You wanted to know what strain along [010] under uniaxial stress brings the uniaxial stress of Hf2VC3 (C2/m) to 7.7 GPa, give or take 0.8 GPa. I ran PET-OMAD-S calculations in UPET to find out. The set-up only allows runs at -2, -1, +1 and +2 %, so I can't check any intermediate values.

I started at -2 %, which gave -8.8 GPa. Because more stretching needs more tensile stress, a value that is too low tells you which side of the range to search. I therefore went to +1 % and got 4.0 GPa. A straight line through the last two runs reaches the target at about +1.9 %. The nearest available setting is +2 %, which gave 8.0 GPa. That falls within the tolerance, so no further runs were needed.